This section reports on a search for the biaxial strain in the (001) plane at which ZnO (rock salt) attains a minimum direct gap of 1.84 eV, with a tolerance of 0.02 eV. All runs use PBE+D3(BJ) in GPAW 26.7.0. Runs are possible at 0, +1.5, +3 and +4.5 % and at no other settings.

The initial run was made at 0 % and produced 2.22 eV. The first run used the setting at one end of the range, and its value came out too high. That leaves only the settings on one side, so +1.5 % is tried next. It gives 2.07 eV. A straight line through the last two runs reaches the target at about +3.8 %. The nearest available setting is +4.5 %, which gave 1.83 eV. The search is therefore complete, having required three runs in total.